Here we search for the strain along [001] under uniaxial stress that brings the mean nearest-neighbour distance of TiSi2 (Fddd) to 2.5313 Å within 0.0010 Å, using PBE in SIESTA 5.4.2. We can only run the calculation at the following settings: -1.5, -1, -0.5 and 0 %.

The starting run at −0.5 % comes out at 2.5399 Å.

At this point the value is too high. Recall that stretching a crystal usually moves its atoms apart. Following this, we move to −1 %, which gives 2.5319 Å.

This matches the target of 2.5313 Å within the tolerance, so the search stops after two runs.